Calculations with PBEsol in VASP are used to identify the biaxial strain in the (001) plane that brings the basal-plane product of resistivity and mean free path of TiCu (P4/nmm) to 9.623 ×10⁻¹⁶ Ω m², within 0.040 ×10⁻¹⁶ Ω m². Results can be obtained at 0, +1, +2 and +3 %, and at no other settings.

The search begins at +3 %, where the result is 10.177 ×10⁻¹⁶ Ω m².

The search began at the edge of the range of settings, where the computed value proved too high. All remaining candidates lie on a single side, and among them +1 % is examined next, with a result of 9.597 ×10⁻¹⁶ Ω m². With this result the target of 9.623 ×10⁻¹⁶ Ω m² is met within the tolerance, and the search is complete.